**Finding the pressure that gives AuBr (I4_1/amd) a target lattice parameter a**

This section determines the pressure for which AuBr (I4_1/amd) attains a lattice parameter a of 7.08 Å, to within 0.05 Å, using MACE-MPA-0 calculations in MACE 0.3.16. The calculations are possible at the settings 0, 2, 4 and 6 GPa and at no others.

At 0 GPa, the first run gives a value of 7.45 Å.

So far the value is too high. Since pressure usually shortens the lattice parameters, the next setting should lie on the side that corrects this, and 2 GPa was chosen. It gave 7.08 Å.

This is within the tolerance, and the search ends here after two runs.